# Setting the mean nearest-neighbour distance of MoP2 (Cmc2_1) by varying the biaxial strain in the (100) plane

We search for the biaxial strain in the (100) plane that sets the mean nearest-neighbour distance of MoP2 (Cmc2_1) to 2.292 Å within 0.003 Å. Each run uses vdW-DF3-opt1 in Quantum ESPRESSO 7.5. Calculations are available only at -2, -1, 0, +1 and +2 %.

The first run, at −2 %, gives 2.249 Å. The result to date is too low. The next step follows from the fact that stretching a crystal usually moves its atoms apart. Setting 0 % gives 2.278 Å.

The last two runs define a straight line. This line meets the target at about +1.0 %. We use +1 %, the nearest available setting, and obtain 2.290 Å. This agrees with the target within the tolerance, and the search ends.

A complete list of runs, in order of execution, follows.

| strain (%) | mean nearest-neighbour distance (Å) |
|---|---|
| −2 | 2.249 |
| 0 | 2.278 |
| 1 | 2.290 |